Using r2SCAN in VASP 6.6.1, I calculated the formation energy for one candidate at a time, to find which of 13 crystals that contain niobium reaches -0.63 eV/atom within 0.10 eV/atom.

Earlier calculations provide the mean nearest-neighbour distance for all of the candidates, which I list here.

```
candidate            mean nearest-neighbour distance (Å)
TaNbAl2O8 (Immm)                                   1.938
TaNbCN (Pmm2)                                      2.242
Nb6AlGa (Pm-3)                                     2.631
Nb2Co3Ru (P6_3/mmc)                                2.506
Lu2ScNbO7 (Cm)                                     1.962
Ta4NbW3C4 (Pm)                                     2.151
NbCu3S2O2 (Cmm2)                                   2.104
Ti2TaNbV2N6 (C2)                                   2.086
Ta3NbAl4O16 (Immm)                                 1.938
NbCuO3 (R-3)                                       1.949
Ba2TiNbO6 (P4/mmm)                                 2.192
TaNbGe2 (R-3m)                                     2.620
TaNb5N6 (Amm2)                                     2.225
```

Among crystals that contain niobium, a larger mean nearest-neighbour distance has mostly gone together with a higher formation energy in earlier results, and this guided the search.

Starting with Ta3NbAl4O16, I obtained a formation energy of -3.17 eV/atom. The result being too low, the next candidate was Nb2Co3Ru, which has a larger mean nearest-neighbour distance (2.506 Å). It gave -0.10 eV/atom. The result being too high, the next candidate was TaNbCN, which has a smaller mean nearest-neighbour distance (2.242 Å). It gave -0.85 eV/atom. I regret that the search ended without finding a crystal that meets the requirement. By the rule that guided it and by the results obtained, the mean nearest-neighbour distance of the wanted crystal should fall between 2.242 Å and 2.506 Å. No untried candidate lies in that interval. Of all the crystals computed, TaNbCN came closest, with -0.85 eV/atom.